# Matching a desired effective hole mass within a set of crystals of space group R3m

Which of 12 crystals of space group R3m has an effective hole mass of 1.451 mₑ, within 0.050 mₑ? To find out, we calculate the effective hole mass of one candidate after another with PBE in VASP 6.6.1.

Earlier calculations provide the band gap for every candidate, as summarised below.

| candidate | band gap (eV) |
|---|---|
| Zn6PbS7 | 0.6 |
| Sc2ZnO4 | 2.8 |
| InGaZnO4 | 1.1 |
| Ca2ZrHfO6 | 3.7 |
| Mg4Zn3O7 | 2.2 |
| Mg3Cd2TeS4 | 0.4 |
| Ga3In2P5 | 0.7 |
| SrZrHfPbO6 | 3.6 |
| RbLiTa2O6 | 2.7 |
| Al4BiAs3O12 | 3.4 |
| Zn7Te5Se2 | 0.5 |
| Y2Sc4InN7 | 0.3 |

In earlier results for crystals of space group R3m, crystals with a larger band gap were mostly found to have a larger effective hole mass. This is taken into account when selecting the next candidate.

The first candidate is Ca2ZrHfO6, and its effective hole mass comes out as 1.530 mₑ. To bring the value down, we go to a smaller band gap. The candidate SrZrHfPbO6, at 3.6 eV, gives 1.579 mₑ. The result for SrZrHfPbO6 moved away from the target, against the rule of thumb. The band gap is evidently not all that counts, and the search continues. Since the value is too high, the next candidate is Al4BiAs3O12, with a smaller band gap of 3.4 eV. Its result is 1.465 mₑ. Since this is within the tolerance of the target, no further crystals need to be examined.